We want to know the biaxial strain in the (001) plane at which FeSiGe (Fmmm) has a density of 6.46 g/cm³, to within 0.02 g/cm³. The runs below were done with MACE-MPA-0 in MACE. Calculations are available only at the following settings: -1.5, 0, +1.5 and +3 %.

A first calculation at -1.5 % yields 6.63 g/cm³. At this point the result is too high. It is known that stretching a crystal usually lowers its density. The search therefore continues with 0 %, and the value becomes 6.46 g/cm³. This is within the tolerance, so the search stops here.